## Determination of the share of Se replaced by S at which Bi2Se3 (R-3m) attains a specified density

At which share of Se replaced by S does the density of Bi2Se3 (R-3m) come to 7.39 g/cm³, to within 0.04 g/cm³? This is answered here by vdW-DF-C09 calculations using SIESTA. Runs are limited to the following settings: 0, 16.7, 50, 83.3 and 100 %.

The first run, at 0 %, gives 7.52 g/cm³. The first run was made at an extreme of the available settings, and the value obtained was too high. Only the settings on one side therefore remain, and 16.7 % is taken next. It gives 7.38 g/cm³. The tolerance is met, and no further runs are needed. In all, two runs were made.